Task: find the biaxial strain in the (11-20) plane at which the strain normal to the plane of MgCdSn2O6 (R3) reaches 1.9 %, within 0.2 %. Calculations use MACE-MPA-0 in MACE 0.3.16. We can run at -2.4, -1.2, +1.2 and +2.4 % and at no other setting.

Run 1 at -1.2 % gives 0.9 %.

The last result was too low. The next step follows because a crystal that is stretched in a plane usually gets thinner across it. It is -2.4 %, which gives 1.8 %. That meets the target of 1.9 % within the tolerance. No further runs are needed.